We want the biaxial strain in its plane at which TiSe2 (single layer) has a maximum zone-centre phonon frequency without LO shift of 333 cm⁻¹, to within 2 cm⁻¹. To find it we run r2SCAN in GPAW 26.7.0 at several settings. Runs are possible only at -3, -1.5, 0 and +1.5 %.

At 0 % the result is 313 cm⁻¹. Below target. To learn which way the value moves, we run at +1.5 % as well and obtain 301 cm⁻¹. The linear estimate from the two latest results is about -2.5 %. At -3 %, the nearest available setting, the result is 332 cm⁻¹. That is close enough to 333 cm⁻¹ to count, so the search ends after three runs.